Candidates for a target minimum optical phonon frequency among crystals of space group Pmm2 that contain palladium

Which of 13 crystals of space group Pmm2 that contain palladium has a minimum optical phonon frequency of 123.89 cm⁻¹ within 3.00 cm⁻¹? Candidates are calculated one at a time with EAM in LAMMPS. The table below gives the mean atomic mass of every candidate, which is known beforehand.

| candidate | mean atomic mass (u) |
|---|---|
| Fe2Co3Ni2Pd | 64.0 |
| Fe2CoNi3Pd2 | 69.9 |
| FeCoNiPd | 70.0 |
| FeNi4Pd2Pt | 87.3 |
| FeCo2Pd3 | 82.2 |
| Ni6PdPt | 81.7 |
| Co3Ni2Pd3 | 76.7 |
| Fe2Co2Ni3Pd | 64.0 |
| Fe4Ni2PdPt | 80.3 |
| Fe3NiPdPt | 88.0 |
| CoNiPd2 | 82.6 |
| Fe3Ni4Pd2Pt3 | 100.0 |
| Fe2PdPt | 103.3 |

For crystals of space group Pmm2 that contain palladium, earlier results show that those with a higher mean atomic mass mostly have a lower minimum optical phonon frequency. The next candidate is chosen on this basis. The search starts with CoNiPd2, which gives 107.04 cm⁻¹. The result is below the target, so the next candidate has a lower mean atomic mass: Co3Ni2Pd3, at 76.7 u. It gives 50.50 cm⁻¹. The result for Co3Ni2Pd3 moved away from the target, contrary to the rule of thumb. The mean atomic mass is therefore not the only factor. The search continues. Since the value falls short of the target, Fe2Co3Ni2Pd is chosen next for its lower mean atomic mass of 64.0 u. Result: 124.31 cm⁻¹. This crystal is the one sought. The search is complete.